Selecting from crystals that contain nickel by maximum zone-centre phonon frequency without LO shift

The maximum zone-centre phonon frequency without LO shift should be 166.9 cm⁻¹, within 3.0 cm⁻¹. Candidates: 11 crystals that contain nickel, calculated in turn with vdW-DF-C09 in SIESTA. Each candidate's mean atomic mass is known in advance, as follows:

```
candidate             mean atomic mass (u)
Ni2CN (P4/mmm)                       35.85
NiTe (NiAs type)                     93.15
In2NiPdSn4 (P-3m1)                  108.70
Ti2Ni (antifluorite)                 51.48
NiBr2 (R-3m)                         72.83
NiAuBi2 (P-3m1)                     168.41
ZnNiBi2 (P-3m1)                     135.51
NiH2O2 (P-3m1)                       18.54
NiCl2 (R-3m)                         43.20
NiPdTe4 (P2/m)                      112.59
Fe2Ni (antifluorite)                 56.79
```

For crystals that contain nickel, earlier results link mean atomic mass and maximum zone-centre phonon frequency without LO shift: where the mean atomic mass is higher, the maximum zone-centre phonon frequency without LO shift is mostly lower. This sets the order of the search. The first candidate is NiPdTe4. Its maximum zone-centre phonon frequency without LO shift comes out as 231.9 cm⁻¹. Above target. Next is ZnNiBi2, with a higher mean atomic mass of 135.51 u: 221.3 cm⁻¹. Too high. NiAuBi2, whose mean atomic mass is 168.41 u, is higher in mean atomic mass and gives 166.4 cm⁻¹. The result is close enough to 166.9 cm⁻¹, and the search ends with this crystal.